The question was which of 11 crystals that contain copper has an elastic constant C13 of 93.1 GPa, to within 4.0 GPa. I calculated the elastic constant C13 for one candidate at a time with PBE in GPAW 26.7.0. The table below gives the formation energy for each candidate, taken from earlier calculations.

```
candidate	formation energy (eV/atom)
CuRe (P4/mmm)	0.3876
NaCuF2 (P4/mmm)	-1.7209
BaCuRuAs2 (I-4m2)	-0.4920
NbCu (P4/mmm)	0.0765
AlCuSe2 (I-42d)	-0.6297
CoCu (P-3m1)	0.0610
CuPbPF (P4/mmm)	-0.5851
NaCuCl2 (P4/mmm)	-1.0080
InCuTe2 (P3m1)	-0.2297
LiCuCl2 (P3m1)	-1.1455
CuSnPF (P4/mmm)	-0.6678
```

Among crystals that contain copper, a higher formation energy usually goes with a higher elastic constant C13, at least in earlier results. That steered which candidates I picked.

First up was AlCuSe2, at 54.3 GPa.

Since the result is below the target, I picked InCuTe2, whose formation energy is higher, at -0.2297 eV/atom. It came out at 21.9 GPa.

With InCuTe2 the search went backwards, despite the rule of thumb, so the formation energy evidently isn't everything. With the result too low, I turned to CuRe, which has a higher formation energy (0.3876 eV/atom), and obtained 173.6 GPa.

Going by a straight line through the last two results, the target should lie at a formation energy near 0.0600 eV/atom. I chose CoCu (0.0610 eV/atom), the closest of those not yet tried, and got 95.0 GPa.

This crystal fits the target, so no further candidates needed checking.